For 10 crystals that contain aluminium, the minimum optical phonon frequency is calculated with PW91 in SIESTA, candidate by candidate, until one reaches 173.4 cm⁻¹ within 6.0 cm⁻¹. Earlier calculations give the bulk modulus of each candidate, listed below.

\begin{tabular}{lr}
\hline
candidate & bulk modulus (GPa) \\
\hline
AlIn2SbAs2 (I-4m2) & 49.4 \\
Al3P2N (I-4m2) & 100.0 \\
AlInBi2 (Amm2) & 42.7 \\
AlIn3BiAs3 (Amm2) & 45.6 \\
ScAlO3 (R3c) & 179.5 \\
AlIn2Sb2P (P3m1) & 46.3 \\
Y4AlPd4Bi (P4/m) & 84.6 \\
Al2NiRh (P4/mmm) & 179.1 \\
AlIn2SbP2 (I-4m2) & 56.5 \\
Al2CuAg (Imm2) & 101.9 \\
\hline
\end{tabular}

The choice of candidate follows a trend from earlier results for crystals that contain aluminium: where the bulk modulus is higher, the minimum optical phonon frequency is mostly higher as well.

First calculated is Al2CuAg. Its minimum optical phonon frequency comes out as 95.8 cm⁻¹. The result lies below the target. Next is Al2NiRh, whose bulk modulus of 179.1 GPa is higher, and the calculation gives 147.6 cm⁻¹. To raise the result, the search moves to a higher bulk modulus, choosing ScAlO3 (179.5 GPa). Its result is 231.1 cm⁻¹. Result of the search: no match. Over three runs, the computed values together with the search rule have placed the expected bulk modulus between 179.1 GPa and 179.5 GPa, and no untried candidate is in that range. The closest value obtained is 147.6 cm⁻¹ for Al2NiRh.